# Tuning the band gap of SiO2 (rutile) through the biaxial strain in the (100) plane

The question here is at which biaxial strain in the (100) plane the band gap of SiO2 (rutile) reaches 4.924 eV, within 0.020 eV, and we answer it with PBE calculations in SIESTA. What we have to work with is a fixed set of settings, namely -1, -0.5, 0, +0.5 and +1 %.

Beginning at +1 %, the result is 4.691 eV. An extreme setting was tried first, and its value is too low. The search therefore moves to the remaining side, starting with 0 %, which yields 4.910 eV. This lands close enough to 4.924 eV, so we are done after two runs.